Target: a volume per atom of 27.279 Å³, within 0.800 Å³, among 11 crystals that contain zinc. Candidates are computed in turn with rev-vdW-DF2 in VASP.

Each candidate's mean atomic mass is known beforehand and listed below.

| candidate | mean atomic mass (u) |
|---|---|
| TiZnNi2 (Heusler) | 58 |
| ZnI2 (R-3m) | 106 |
| ZnCdBr4 (P2/m) | 83 |
| ZnCdSn2O4 (P4mm) | 60 |
| ZnCd2Se3 (I4/mmm) | 88 |
| ZnSnSe2 (P-6m2) | 86 |
| ZnCdGe2O4 (Cm) | 48 |
| ZnSnN2 (Pna2_1) | 53 |
| Zn4SnTe4Se (R3m) | 97 |
| ZnSnTeSe (P-6m2) | 98 |
| ZnCu2Pd (Heusler) | 75 |

For crystals that contain zinc, earlier results suggest that the volume per atom is mostly larger where the mean atomic mass is higher, so the choice follows the mean atomic mass. The search starts with ZnSnN2, which gives 13.712 Å³. To go up, the next choice is ZnSnSe2, whose mean atomic mass of 86 u is higher. It gives 30.627 Å³. To come down, the next choice is ZnCu2Pd, whose mean atomic mass of 75 u is lower. It gives 13.097 Å³. From the last two results, a straight line points to a mean atomic mass near 84 u. ZnCdBr4 is nearest among those left, with 83 u, and gives 27.259 Å³. With 27.259 Å³, ZnCdBr4 meets the target of 27.279 Å³ after four runs.